Calculations with SevenNet-0 in SevenNet 0.13.0 were run for ZrHfN2 (P4/nmm) to find the biaxial strain in the (001) plane giving a volume per atom of 12.22 Å³, within 0.03 Å³. Calculations were possible only at -2, -1, 0, +1 and +2 %, so the search was restricted to these settings.

At 0 %, the first calculation gave 12.00 Å³. The value at that point was too low. Since stretching a crystal usually gives it more volume, the next run used +2 %, which gave 12.29 Å³.

The results at 0 % and +2 % bracketed the target. A run at +1 %, in between, gave 12.13 Å³. The target of 12.22 Å³ lay between the results for +1 % and +2 %, but neither came within the tolerance. The closest was +2 %, with 12.29 Å³. A straight line between the two results reached the target at about +1.6 %.

Below, the runs are listed in the order they were made.

| strain (%) | volume per atom (Å³) |
|---|---|
| 0 | 12.00 |
| 2 | 12.29 |
| 1 | 12.13 |